Goal of this workflow: a change in volume per atom of -4.397 % (within 0.400 %) for CsCrP2Se7 (C2), reached by adjusting the pressure. Each run is a PBE calculation in GPAW 26.7.0. Calculations are possible at 0.5, 1, 1.5 and 2 GPa, and at no other settings.

To begin, we calculate at 1.5 GPa. The result is -10.668 %. That is too low, and one run does not tell us which way to go, so we try 0.5 GPa next. It gives -4.651 %. That is close enough to -4.397 %, and the search ends after two runs.